We look for the biaxial strain in the (001) plane at which GeC (zinc blende) has a mean nearest-neighbour distance of 1.9908 Å. A deviation of up to 0.0010 Å is accepted. Each run is a MACE-MPA-0 calculation with MACE. Runs are only possible at -2, -1, 0, +1 and +2 %.

Run 1 is at +2 % and gives 2.0167 Å.

So far the result is too high. From physics, stretching a crystal usually moves its atoms apart. The next setting is chosen on the side this points to. 0 % gives 2.0023 Å.

The last two runs suggest, by a straight line, a setting of about -1.6 %. The closest we can use is -2 %. It gives 1.9882 Å.

The results at -2 % and 0 % bracket the target. We try -1 %, which lies in between. The result is 1.9952 Å.

None of the available settings hits the target of 1.9908 Å. It sits between the results for the adjacent settings -2 % and -1 %. Both are outside the tolerance. Of the two, -2 % is closer, with 1.9882 Å. Linear interpolation reaches the target at about -1.6 %.